I want to know at which biaxial strain in the (0001) plane the minimum direct gap of Al4Se3S (P3m1) comes to 2.27 eV, within 0.01 eV. To find out, I run PBEsol+D3(BJ) calculations in SIESTA 5.4.2. I can only run the calculation at the following settings: -0.8, 0, +0.8 and +1.6 %.

A run at +1.6 % comes first, and it yields 1.86 eV. Since I began at an extreme setting and the value was too low, every remaining candidate lies on one side of it. I therefore move to 0 % and obtain 2.27 eV. This result lies within the tolerance of the target value, so no further run is needed.